Target: a lattice parameter a of 5.4476 Å for CdPdSi (Fmmm), within 0.0030 Å. Variable: pressure. Method: PBEsol in VASP. Only the following settings are available: 0, 1.5, 3 and 4.5 GPa.

The first run is at 3 GPa. It gives 5.4269 Å.

Because pressure usually shortens the lattice parameters and the current value is too low, the next setting to try is 1.5 GPa. This yields 5.4467 Å. This lies within the tolerance. The search ends.